# Identifying a crystal with a required density among crystals of space group P3m1 that contain nitrogen

Which of 8 crystals of space group P3m1 that contain nitrogen has a density of 9.32 g/cm³ within 0.20 g/cm³? To answer this, candidates were calculated one after another using r2SCAN as implemented in the unnamed plane-wave code.

The following table gives the known mean atomic mass for every candidate.

```json
[
  {"candidate": "HfZnN2", "mean atomic mass (u)": 68.0},
  {"candidate": "TiCoN2", "mean atomic mass (u)": 33.7},
  {"candidate": "Nb2Mo2CN3", "mean atomic mass (u)": 54.0},
  {"candidate": "Hf2WCN2", "mean atomic mass (u)": 96.8},
  {"candidate": "TaNb5CN5", "mean atomic mass (u)": 60.6},
  {"candidate": "Zr2NbAl3N6", "mean atomic mass (u)": 36.7},
  {"candidate": "ScIn4SbAs5N", "mean atomic mass (u)": 84.6},
  {"candidate": "AlGaPN", "mean atomic mass (u)": 35.4}
]
```

Earlier results for crystals of space group P3m1 that contain nitrogen show that those with a higher mean atomic mass mostly have a higher density, and this trend was used to guide the choice of candidates.

The first candidate is Hf2WCN2, for which the density comes out at 14.08 g/cm³. As the result exceeds the target, we turned to TaNb5CN5, whose mean atomic mass is lower (60.6 u). The calculated value is 9.28 g/cm³. The search thus ends with this crystal, whose value agrees with the target of 9.32 g/cm³ within the tolerance.